Using rev-vdW-DF2 in VASP, we calculate the volume per atom of 10 crystals of three elements one at a time until one reaches 33.2 Å³, within 0.8 Å³.

For each candidate, the mean atomic mass is known in advance, as the following table shows.

| candidate | structure | mean atomic mass (u) |
|---|---|---|
| B2AsN | C2 | 27.6 |
| InPbSe | R-3m | 133.7 |
| SrTiO3 | P4mm | 36.7 |
| V2InN | P6_3/mmc | 57.7 |
| ZnPbSe2 | Cm | 107.6 |
| SnSb2Te4 | C2/m | 124.7 |
| Nb2AgRu | P4/mmm | 98.7 |
| B3PN2 | C2/m | 15.2 |
| SiPb7C8 | P3m1 | 98.4 |
| W2SeS3 | Cm | 90.5 |

To decide which candidate to try, we rely on earlier results for crystals of three elements, in which those with a higher mean atomic mass mostly also have a larger volume per atom. We start with ZnPbSe2 and obtain a volume per atom of 27.8 Å³. The result is too low, so we pick InPbSe, which has a higher mean atomic mass of 133.7 u. Its calculation gives 33.4 Å³. We have therefore found the crystal in question and can stop here.